Selection by effective electron mass within a set of crystals that contain mercury

The question is which of 13 crystals that contain mercury has an effective electron mass of 0.43 mₑ, within 0.02 mₑ. The effective electron mass is calculated one candidate at a time with PBEsol in VASP. The table below gives the band gap of each candidate, taken from earlier calculations.

| candidate | structure | band gap (eV) |
|---|---|---|
| Mg2HgO3 | P-3m1 | 0.75 |
| Zn2HgSe2S | Imm2 | 0.37 |
| MgCd4HgS6 | Cm | 1.02 |
| Zn3Cd4HgTe8 | C2 | 0.59 |
| Mg2Hg2Te3S | Pmm2 | 0.36 |
| Zr2CdHgS6 | R32 | 0.79 |
| HgPb5Te5S | Cm | 0.70 |
| Rb3KHg2O4 | Amm2 | 2.10 |
| Zn2HgTe3 | I-4m2 | 0.39 |
| Cs2CdHgBr6 | P-3m1 | 1.83 |
| MgAl4HgO8 | F-43m | 2.43 |
| Cu2HgSiS4 | I-42m | 0.50 |
| Al3InHg2Se8 | C2 | 1.23 |

For crystals that contain mercury, earlier results link the band gap and the effective electron mass. Where the band gap is larger, the effective electron mass is mostly larger. This guides the selection.

The search begins with Zn2HgTe3, which gives an effective electron mass of 0.04 mₑ.

The value is below the target. The next candidate needs a larger band gap. Cs2CdHgBr6 has 1.83 eV and gives 0.44 mₑ.

This is the crystal that was looked for. No further candidates need to be checked.